We look for the biaxial strain in the (001) plane that brings the minimum direct gap of GaB2N3 (Imm2) to 4.524 eV (tolerance 0.006 eV), calculating with G0W0@PBEsol in VASP 6.6.1. The crystal structures were relaxed beforehand with PBEsol. The calculations can be run at -1.6, -0.8, 0, +0.8 and +1.6 % and at no other settings.

A first run at 0 % yields 4.572 eV.

Too high, but one run alone gives no direction. A second run at −0.8 % gives 4.612 eV.

A straight line through the last two runs reaches the target at about +0.96 %. The nearest available setting is +0.8 %, which gives 4.541 eV.

Still short of the target, so we continue in the same direction to +1.6 % and get 4.511 eV.

Between +0.8 % and +1.6 % there is no further setting, and the target 4.524 eV lies between their results. Neither is within the tolerance. The closest result is 4.511 eV, from +1.6 %. Interpolating linearly, the target would be met at about +1.25 %.